# Screening crystals of four elements for a target density of states near the Fermi level

Among 10 crystals of four elements, a crystal is sought whose density of states near the Fermi level equals 0.263 states/eV per atom to within 0.006 states/eV per atom. Candidates are calculated one after the other with vdW-DF2 in SIESTA 5.4.2. The calculations were performed on structures relaxed beforehand with LDA.

Prior to the search, the mean atomic mass of each candidate is known. These values are given below.

| candidate | mean atomic mass (u) |
|---|---|
| NiIrSiGe (Pmn2_1) | 87.91 |
| CoNiSiGe (Pmn2_1) | 54.59 |
| NiPtSiGe (Pmn2_1) | 88.62 |
| ZrMoCN (P3m1) | 53.30 |
| TiVCN (R3m) | 31.21 |
| HfMoCN (P3m1) | 75.11 |
| Ni4AgAuSn4 (Pm) | 101.45 |
| NiPdSiGe (Pmn2_1) | 66.46 |
| SrNiSnH (P4/nmm) | 66.51 |
| TiMoCN (P3m1) | 42.46 |

For crystals of four elements, earlier results indicate that the density of states near the Fermi level is mostly lower where the mean atomic mass is higher. The choice of the next candidate follows this.

For HfMoCN, the first candidate, the calculated density of states near the Fermi level is 0.341 states/eV per atom.

With the value too high, NiPtSiGe is chosen next for its higher mean atomic mass of 88.62 u. Its result is 0.259 states/eV per atom.

This crystal is therefore the one sought, and the search ends.